We ask at which pressure the lattice parameter a of K3Sb (P6_3/mmc) reaches 5.768 Å, within 0.020 Å, and answer this with calculations using r2SCAN in VASP 6.6.1. Runs are available at 0, 1.5, 3 and 4.5 GPa and at no other settings.

The first run, at 0 GPa, gives 6.076 Å.

The search now has a value that is too high. Because pressure usually shortens the lattice parameters, it turns to 3 GPa, and this run produces 5.779 Å. The value now falls within the tolerance, which ends the search after two runs.